# Selecting one of the crystals of four elements by its density

Among 15 crystals of four elements, I looked for one with a density of 5.951 g/cm³ within 0.200 g/cm³, calculating the density with MACE-MPA-0 in MACE 0.3.16 for one candidate at a time.

For all candidates the mean atomic mass is available beforehand. I list it in the following table.

| candidate | structure | mean atomic mass (u) |
|---|---|---|
| InSnBrO3 | Pmmm | 60.2 |
| KLaNb2O6 | I-42m | 46.0 |
| TaAlPb2O6 | Pmm2 | 71.8 |
| Ca3Ti2SnO9 | Cm | 31.9 |
| K2TaNbS6 | Pmm2 | 54.4 |
| MgPbSeS | P3m1 | 85.6 |
| HfAlCoRh | P4mm | 91.8 |
| Ag2GePbSe4 | I-4 | 101.4 |
| TiSnPb2O6 | Imm2 | 67.7 |
| Al5Ga3C2O8 | P1 | 27.6 |
| SrZr2PbO6 | I-42m | 57.3 |
| Y2ScAlO6 | Cm | 34.6 |
| Ba2LaSbO6 | C2/m | 63.1 |
| Mg4PbSb2P2 | P4/mmm | 67.8 |
| MnCoCuPd | Pmm2 | 71.0 |

Earlier results for crystals of four elements show that those with a higher mean atomic mass mostly have a higher density. I used this trend to guide the choice of candidates.

The search opened with K2TaNbS6, which yielded 3.576 g/cm³. The result lies below the target, which calls for a higher mean atomic mass. I took TaAlPb2O6, at 71.8 u, and its calculation gave 9.345 g/cm³. A linear estimate from the last two results places the target near a mean atomic mass of 61.6 u. The nearest remaining candidate is InSnBrO3, with 60.2 u, which gave 6.039 g/cm³. The crystal thus meets the criterion, and the search was complete after three runs.